Which of 11 crystals of space group Cm has a mean nearest-neighbour distance of 2.5744 Å, within 0.0300 Å? The mean nearest-neighbour distance is calculated for one candidate at a time, with PET-OMAD-S in UPET. The table below gives the known mean atomic mass of each candidate.

\begin{tabular}{lr}
\hline
candidate & mean atomic mass (u) \\
\hline
AlGa2In2As3P2 & 68.28 \\
Ti2TaNbAl8 & 48.79 \\
SbAs3Te5Se & 106.35 \\
GaIn4Sb2P3 & 86.54 \\
Al3In3AsP5 & 54.60 \\
Sc2GaN3 & 33.61 \\
CdPbSe2 & 119.39 \\
In7As3P4 & 82.31 \\
KNa3Ag8S6 & 64.63 \\
Si3GeC4 & 25.62 \\
ScAlN2 & 24.99 \\
\hline
\end{tabular}

Earlier results for crystals of space group Cm show that a higher mean atomic mass mostly goes with a larger mean nearest-neighbour distance. We use this to choose. First candidate: AlGa2In2As3P2. Result: 2.4361 Å. The value is too low. A higher mean atomic mass should help, so we try In7As3P4 (82.31 u). It gives 2.5650 Å. Result: In7As3P4, with 2.5650 Å. This is close enough to 2.5744 Å. In total, two runs were made.